At which biaxial strain in the (0001) plane does the elastic constant C33 of ZnGeN2 (R-3m) reach 375.36 GPa, within 5.00 GPa? Calculations with PBEsol in Quantum ESPRESSO answer this. Calculations are available only at -2.4, -1.2, 0, +1.2 and +2.4 %.

First run: 0 %, with 422.41 GPa.

The value is too high. With only one run, the direction is unknown, so -2.4 % is tried next and gives 476.84 GPa.

A linear estimate from the last two runs puts the target near +2.1 %. The closest setting available is +2.4 %, which gives 374.08 GPa.

This meets the target within the tolerance, and no further runs are needed.